Adjusting pressure to reach a specified mean nearest-neighbour distance in ZrIr2MoSi2 (Pmc2_1)

At which pressure does the mean nearest-neighbour distance of ZrIr2MoSi2 (Pmc2_1) reach 2.4547 Å, within 0.0010 Å? Calculations with CHGNet 0.3.0 in the chgnet package are used to find it. Calculations are limited to 0, 2, 4 and 8 GPa.

The search begins at 0 GPa, which gives 2.4774 Å.

Value too high. The correction follows from the fact that pressure usually brings the atoms closer together, so 2 GPa is run next and gives 2.4716 Å.

A linear estimate from the last two runs puts the target near 7.8 GPa. The next run is at 8 GPa, the closest setting available, and gives 2.4549 Å.

That meets the target of 2.4547 Å. Search complete.

The following table gives all runs in the order in which they were carried out.

| pressure (GPa) | mean nearest-neighbour distance (Å) |
|---|---|
| 0 | 2.4774 |
| 2 | 2.4716 |
| 8 | 2.4549 |